Among 10 crystals that contain nitrogen, one with a band gap of 5.143 eV, within 0.100 eV, was sought. The band gap was calculated for one candidate at a time with VASP 6.6.1 at the mBJ level. All structures had been relaxed previously, using PBEsol. The following table lists the candidates together with their known mean atomic mass.

| candidate | structure | mean atomic mass (u) |
|---|---|---|
| Sc2GaN3 | I4/mmm | 34 |
| ScInN2 | I4_1/amd | 47 |
| AlB5N6 | R3 | 14 |
| AlGaInN3 | P3m1 | 42 |
| Ge5SnN8 | Pm | 42 |
| Y3Al2GaIn2N8 | Cm | 46 |
| CdGeN2 | R-3m | 53 |
| Mg4Si3GeN8 | P1 | 23 |
| GaAlN2 | Pmn2_1 | 31 |
| YAlN2 | Pmmn | 36 |

In earlier results for crystals that contain nitrogen, candidates with a higher mean atomic mass mostly showed a smaller band gap. The search is directed accordingly. The search was started with YAlN2. Its band gap was found to be 1.886 eV. The value falls short of the target. Accordingly, AlB5N6, whose mean atomic mass is lower at 14 u, was calculated next and yielded 6.734 eV. Drawing a straight line through the previous two results pointed to a mean atomic mass of about 21 u. Among those left, Mg4Si3GeN8 (23 u) was closest. Its result was 5.140 eV. The target of 5.143 eV is thus met within the tolerance, and the search is concluded after three runs.